Identifying crystals of space group Cc with a target maximum zone-centre phonon frequency without LO shift

From a pool of 14 crystals of space group Cc, one candidate at a time is calculated with MACE-MPA-0 in MACE, with the goal of finding a maximum zone-centre phonon frequency without LO shift of 380.56 cm⁻¹ to within 30.00 cm⁻¹.

Previously computed values of the volume per atom are collected for all candidates in the following table.

| candidate | volume per atom (Å³) |
|---|---|
| GeTe4C | 33.172 |
| Ca2MgS3 | 28.490 |
| KFeSeS | 25.237 |
| Ca2MgTe3 | 41.281 |
| GaCuTeSe | 25.417 |
| SiCO4 | 11.110 |
| ZrSiN2O | 15.626 |
| ScInO3 | 12.229 |
| PdPtSi2 | 14.952 |
| ScAlO3 | 14.904 |
| TiSiN2O | 14.372 |
| HfSiN2O | 15.210 |
| Ca2YNbO6 | 15.555 |
| ZrTiN2O | 11.951 |

Previous results for crystals of space group Cc reveal an inverse correlation: those with a larger volume per atom mostly exhibit a lower maximum zone-centre phonon frequency without LO shift. This informs the order of evaluation.

Ca2MgS3 is calculated first and gives 291.74 cm⁻¹. With the value too low, a smaller volume per atom is sought, and GaCuTeSe (25.417 Å³) is selected. It returns 211.37 cm⁻¹. Contrary to expectation, GaCuTeSe takes the result further from the target. The volume per atom is thus not all that matters, and the search proceeds. Since the result lies below the target, the next candidate should have a smaller volume per atom. The choice is ZrSiN2O (15.626 Å³), giving 833.46 cm⁻¹. A linear estimate from the last two results suggests that the target corresponds to a volume per atom near 22.754 Å³. The nearest remaining candidate is KFeSeS, with 25.237 Å³, which yields 373.29 cm⁻¹. The result agrees with 380.56 cm⁻¹ within the tolerance, so this crystal is the one sought.